We now seek, among 11 crystals of space group Pmn2_1, a crystal with a maximum zone-centre phonon frequency without LO shift of 495.3 cm⁻¹, allowing 30.0 cm⁻¹. The maximum zone-centre phonon frequency without LO shift is obtained with SevenNet-l3i5 in SevenNet for one candidate after another.

Previous calculations provide the mean nearest-neighbour distance for all candidates. They are shown in the table that follows.

| candidate | mean nearest-neighbour distance (Å) |
|---|---|
| AlBN2 | 1.644 |
| Ni2SiGe | 2.328 |
| NbVO5 | 1.794 |
| NiCuAgSn | 2.625 |
| Pd2SiGe | 2.508 |
| Li2ZnSiS4 | 2.234 |
| ZrGeO4 | 1.969 |
| Pt2SiGe | 2.508 |
| Ti2Ni2SiGe | 2.422 |
| InNi2Bi | 2.643 |
| TaSbO4 | 1.997 |

In earlier results for crystals of space group Pmn2_1, the crystals whose mean nearest-neighbour distance is larger mostly have a maximum zone-centre phonon frequency without LO shift that is lower. This trend guides the choice.

We begin with Pd2SiGe and obtain 325.0 cm⁻¹. To bring the value up, we move to a smaller mean nearest-neighbour distance and take Ni2SiGe, at 2.328 Å. The calculation gives 349.8 cm⁻¹. The value falls short, so we pick Li2ZnSiS4, whose mean nearest-neighbour distance is smaller at 2.234 Å. It yields 508.8 cm⁻¹. The result meets the target of 495.3 cm⁻¹ within the tolerance, and this crystal is the one sought.